Which of the 13 crystals that contain magnesium reaches a bulk modulus of 184 GPa, within 5 GPa? The candidates are calculated in turn with SevenNet-l3i5, using SevenNet.

The table below lists the formation energy of every candidate, taken from earlier calculations.

```
candidate                  formation energy (eV/atom)
MgTiO3 (cubic perovskite)                       -2.51
MgCd5Se3S3 (P3m1)                               -0.74
MgZnSi2O6 (P2/m)                                -2.30
Mg4Cd3O7 (C2/m)                                 -1.90
Mg2GeSnO6 (Cm)                                  -1.96
Mg14AgSb (P-6m2)                                -0.05
Mg2TiGeO6 (C2/m)                                -2.41
MgZnHg2Se4 (I-42m)                              -0.57
SrMgC2O6 (Pmc2_1)                               -2.10
MgZnSe2 (P3m1)                                  -0.97
Mg5Zn2O7 (Immm)                                 -2.30
MgCd2Se2S (I-4m2)                               -0.83
Mg4TeSeS2 (Cm)                                  -1.21
```

The choice is guided by earlier results for crystals that contain magnesium, which show that those with a higher formation energy mostly have a lower bulk modulus. We begin with MgZnSe2, which gives 49 GPa. The result falls short of the target. The next candidate therefore has a lower formation energy: MgTiO3 (-2.51 eV/atom), which gives 185 GPa. The result falls within the tolerance, and the search among the crystals stops here after two runs.